# A crystal with a target effective electron mass from a set of crystals that contain cadmium

The aim is to find which of 9 crystals that contain cadmium has an effective electron mass of 0.06 mₑ, within 0.01 mₑ. The effective electron mass is calculated with PBEsol+D3 in SIESTA, one candidate at a time.

Earlier calculations give the minimum direct gap of each candidate, listed below.

| candidate | structure | minimum direct gap (eV) |
|---|---|---|
| Cd2TeSe | Pmn2_1 | 0.52 |
| Mg4CdSe4S | Imm2 | 2.25 |
| ZnCd3SeS3 | R3m | 1.26 |
| CaCdF4 | Pmmn | 4.29 |
| Cd5TeSe2S2 | I-4m2 | 0.64 |
| CdPbI4 | P3m1 | 2.27 |
| MgCd3Se2S2 | P3m1 | 1.07 |
| MgCdCl4 | C2/m | 4.06 |
| MgCd2Se3 | P3m1 | 1.16 |

Among crystals that contain cadmium, a larger minimum direct gap has mostly gone with a larger effective electron mass in earlier results. The search uses this as a guide. The effective electron mass of Mg4CdSe4S, the first candidate, comes out as 0.19 mₑ. The result is too high. Next is ZnCd3SeS3, whose minimum direct gap is smaller (1.26 eV), giving 0.12 mₑ. Since the value exceeds the target, Cd5TeSe2S2 follows, with a smaller minimum direct gap (0.64 eV) and a result of 0.08 mₑ. This is too high, so a crystal with a smaller minimum direct gap is next: Cd2TeSe, at 0.52 eV. It gives 0.06 mₑ. This lies within tolerance, so this crystal is the one sought.